**Tuning the mean nearest-neighbour distance of ZnCr2S4 (spinel) through the biaxial strain in the (001) plane**

We ask at which biaxial strain in the (001) plane the mean nearest-neighbour distance of ZnCr2S4 (spinel) reaches 2.3456 Å within 0.0010 Å, and answer this with PBE calculations in GPAW. We compute this quantity only at -2.4, -1.6, -0.8 and 0 %.

A first calculation at 0 % gives 2.3691 Å. Because stretching a crystal usually moves its atoms apart and the present value is too high, we choose -0.8 % as the next setting. It gives 2.3609 Å. A linear estimate from the last two runs puts the target near -2.29 %, so we run at -2.4 %, the closest available setting, and obtain 2.3460 Å. With this value inside the tolerance around the target of 2.3456 Å, the search concludes.